# A target minimum optical phonon frequency among crystals of three elements

For a set of 13 crystals of three elements, the task is to find one with a minimum optical phonon frequency of 120 cm⁻¹, within 4 cm⁻¹. Candidates are calculated one by one with PBEsol in VASP.

For each candidate, the bulk modulus was already available from earlier calculations:

| candidate | structure | bulk modulus (GPa) |
|---|---|---|
| FePt2Mo | P4/mmm | 261.14 |
| Lu4As3P | Pm-3m | 92.21 |
| NbRuP | half-Heusler | 218.36 |
| Zn2NiPt | Pmmm | 188.14 |
| Li2AuGe | F-43m | 72.02 |
| Ba2NCl | R-3m | 46.12 |
| ScPd2Sn | Heusler | 142.29 |
| GaIn3H12 | R-3m | 27.46 |
| HfV2C3 | P-3m1 | 294.99 |
| Cu2SnSb | P-6m2 | 93.32 |
| TlNiSb2 | P-4m2 | 46.84 |
| LuBS3 | R-3c | 73.32 |
| BaLiAs | P6_3/mmc | 39.13 |

Earlier results for crystals of three elements show that those with a higher bulk modulus mostly have a higher minimum optical phonon frequency. This was used to guide the choice of the next candidate. NbRuP is calculated first, with a result of 248 cm⁻¹. Too high, so a crystal with a lower bulk modulus is tried: GaIn3H12, at 27.46 GPa, which gives 42 cm⁻¹. A linear estimate from the last two results points to a bulk modulus of about 99.74 GPa. The closest remaining candidate is Cu2SnSb, with 93.32 GPa, which gives 102 cm⁻¹. The result is below the target, so we choose a crystal with a higher bulk modulus, namely ScPd2Sn (142.29 GPa). It gives 79 cm⁻¹. ScPd2Sn moves the result away from the target instead of closer, so other factors besides the bulk modulus matter. The search goes on. Since the value is too low, the next candidate is Zn2NiPt, with a higher bulk modulus of 188.14 GPa. Its result is 118 cm⁻¹. The search stopped here, since this crystal gives the required value within the tolerance.